# Matching a target in-plane Young's modulus among single layers that contain chlorine

The question was which of 9 single layers that contain chlorine had an in-plane Young's modulus of 243.7 N/m, within 5.0 N/m. The in-plane Young's modulus was calculated for one candidate at a time with PET-MAD-S 1.6 in UPET. The mean nearest-neighbour distance of each candidate, known from earlier calculations, was as follows.

| candidate | mean nearest-neighbour distance (Å) |
|---|---|
| Si4BrN4Cl3 | 1.991 |
| Zr4BrN4Cl3 | 2.314 |
| Mg3Br5Cl | 2.609 |
| Hf4BrN4Cl3 | 2.294 |
| Ti4BrN4Cl3 | 2.162 |
| ZnCl2 | 2.464 |
| CdCl2 | 2.647 |
| CuCl | 2.345 |
| CaCl2 | 2.752 |

In earlier results for single layers that contain chlorine, those with a larger mean nearest-neighbour distance tended to have a lower in-plane Young's modulus. Candidates were chosen with this in mind.

For the first candidate, CuCl, the result was 16.4 N/m. The value lay below the target, so Ti4BrN4Cl3, with a smaller mean nearest-neighbour distance (2.162 Å), followed. It gave 141.9 N/m. A linear estimate from the last two results placed the target near a mean nearest-neighbour distance of 2.014 Å. The closest candidate left was Si4BrN4Cl3, with 1.991 Å, which gave 245.1 N/m. This crystal matched the target of 243.7 N/m, and the search was ended after three runs.